Band gap across crystals of 5 elements: search for a target value

Which of 14 crystals of 5 elements has a band gap of 4.7 eV, within 0.2 eV? The band gap is calculated with r2SCAN in the unnamed plane-wave code, one candidate at a time.

From earlier calculations, each candidate has a known formation energy:

```
candidate,formation energy (eV/atom)
Sr3TaGa3Si2O14 (P321),-2.93
La2Sc2Ga2InN7 (Imm2),-0.91
AlGa2InSbAs3 (Cm),-0.40
Rb2Pb2IBr2Cl3 (Pmm2),-1.56
AlGaInAsP2 (Cm),-0.50
Cd3Hg3TeSe2S3 (P31m),-0.49
Sr2Fe2Se2OF2 (I4/mmm),-2.32
LaTaSiGeO8 (I-4m2),-2.79
ZrHfSiGeO8 (I-4),-3.09
CaMg2ZnCd2Se6 (Cm),-1.19
TaW2MoCN3 (P3m1),-0.51
ZnCu2PbSe2S2 (Fmm2),-0.45
Mn4Al4CoNi3Si4 (P-43m),-0.35
Ni2PdPtSi3Ge (Pm),-0.48
```

Guiding the choice is a trend from earlier results for crystals of 5 elements: those with a higher formation energy mostly have a smaller band gap. For Ni2PdPtSi3Ge, the first candidate, the band gap is 0.0 eV. Since the result falls short of the target, ZrHfSiGeO8 follows, with a lower formation energy of -3.09 eV/atom, and yields 4.8 eV. The search ends here, after two runs: this crystal meets the target, 4.7 eV.